The aim is to find which of 14 point defects in crystals that contain zinc has a maximum gap near the Fermi level of 1.148 eV, within 0.070 eV. The maximum gap near the Fermi level is calculated with PBEsol in the unnamed code, one candidate at a time.

Previous calculations supply the distance to the site's neighbours of all candidates, as shown in the table below.

| candidate | crystal structure | defect | mean distance to neighbours (Å) |
|---|---|---|---|
| Zn2Ge2As3P | C2 | In-doped, cell of 32 atoms | 2.5680 |
| Zn2CdHgSe2S2 | Pm | Li-doped, cell of 32 atoms | 2.4171 |
| ZnSnF6 | R-3 | In-doped, cell of 32 atoms | 2.0717 |
| Zn2CdS3 | I-4m2 | As-doped, cell of 30 atoms | 2.4839 |
| ZnIn2Se4 | I-4 | Sn-doped, −1% biaxial strain in the (001) plane, cell of 35 atoms | 2.6913 |
| ZnAlGaSe4 | I-4 | Cd-doped, cell of 35 atoms | 2.6079 |
| ZnAg2SiS4 | Pc | Ge-doped, cell of 32 atoms | 2.2358 |
| Mg3Zn2O5 | R-3m | P-doped, cell of 40 atoms | 2.3174 |
| Zn3HgS4 | Pm | Sb-doped, +2% biaxial strain in the (010) plane, cell of 32 atoms | 2.5715 |
| Zn5CdTe3Se3 | P3m1 | Bi-doped, cell of 36 atoms | 2.6391 |
| CdZnS2 | R3m | Al-doped, cell of 32 atoms | 2.3298 |
| ZnGeN2 | Pna2_1 | B-doped, cell of 32 atoms | 1.6171 |
| MgZn7O8 | Amm2 | Ga-doped, cell of 32 atoms | 1.8869 |
| ZnO | rock salt | 6.25% Y | 2.2366 |

Previous work on point defects in crystals that contain zinc indicates that a larger distance to the site's neighbours usually accompanies a smaller maximum gap near the Fermi level. This relation helps decide which candidate to try next. We begin with In-doped Zn2Ge2As3P, for which the calculation gives 0.329 eV. As the result falls short of the target, we turn to a crystal with a smaller distance to the site's neighbours, namely P-doped Mg3Zn2O5 (2.3174 Å), which yields 1.122 eV. Its result matches the target of 1.148 eV within the tolerance, so the search stops after two runs with this crystal.